# Finding a crystal with the wanted minimum direct gap among crystals of space group R3m

We search 11 crystals of space group R3m for one with a minimum direct gap of 0.55 eV, within 0.06 eV, and calculate each candidate in turn with PBEsol in Quantum ESPRESSO 7.5.

The table lists the mean atomic mass of each candidate, which is already known.

| candidate | mean atomic mass (u) |
|---|---|
| MgZn2CdS4 | 49 |
| Al3GaAs2P2 | 45 |
| CdPb3Te2Se2 | 143 |
| HfSi3O8 | 33 |
| Zn2Cd3Te5 | 111 |
| In2BrN | 81 |
| GaAl3As4 | 56 |
| TiSiC2 | 25 |
| Tl3AsS3 | 112 |
| NbCu3Te3Se | 93 |
| Al4AsP3 | 34 |

Among crystals of space group R3m, a higher mean atomic mass mostly goes with a smaller minimum direct gap, according to earlier results. This guides which candidate we try. First comes TiSiC2, with a result of 1.36 eV. Since the value is too high, we try GaAl3As4, which has a higher mean atomic mass (56 u). It gives 1.17 eV. This is too high, so we move to a crystal with a higher mean atomic mass: In2BrN, with 81 u. It gives 0.53 eV. The search therefore ends with this crystal as the one we are looking for.